## Search of crystals that contain tin for a wanted mean nearest-neighbour distance

The question is which of 10 crystals that contain tin has a mean nearest-neighbour distance of 2.204 Å, within 0.040 Å. The mean nearest-neighbour distance is calculated with PET-MAD-S 1.6 in UPET, one candidate at a time. Below is the mean atomic mass of each candidate, which is known in advance.

```
candidate          mean atomic mass (u)
CdMoSnO6 (P312)                      47
MgSnSe2 (P-6m2)                      75
ZnSnSe2 (P-4m2)                      86
Ni3Sn (P6_3/mmc)                     74
CaSnO2 (R3m)                         48
Si6GeSn3 (R3m)                       60
CdSnAs2 (R-3m)                       95
Cd2SnPb2Te5 (R3m)                   140
SrSnPb2 (P4/mmm)                    155
Ge2SnPb3C2 (R3m)                    114
```

Among crystals that contain tin, a higher mean atomic mass mostly goes with a larger mean nearest-neighbour distance, at least in earlier results. That is a useful guide here. Starting with Ni3Sn, the result is 2.540 Å. Since the result is above the target, I picked CdMoSnO6, with a lower mean atomic mass of 47 u, and got 1.984 Å. The last two results, joined by a straight line, reach the target at a mean atomic mass of about 58 u. So next is Si6GeSn3, with 60 u, giving 2.453 Å. From a linear estimate, the target should be near a mean atomic mass of 53 u. Among the remaining crystals, CaSnO2 (48 u) is closest and gives 2.177 Å. It falls within the tolerance, so the crystal has been found.